**Search over pressure for a chosen lattice parameter a of NaI (rock salt)**

The lattice parameter a of NaI (rock salt) depends on the pressure. The aim is a value of 6.289 Å, within 0.008 Å. The runs use r2SCAN in VASP. Calculations are available only at 0, 0.5, 1 and 1.5 GPa.

Run 1 is at 0 GPa and gives 6.446 Å. A result that is too high calls for a change of setting. The change is chosen because pressure usually shortens the lattice parameters. 1 GPa is taken next. It yields 6.340 Å. A straight line through the last two runs reaches the target at about 1.48 GPa. The nearest available setting is 1.5 GPa. It gives 6.292 Å. This value is close enough to the target. The search is complete.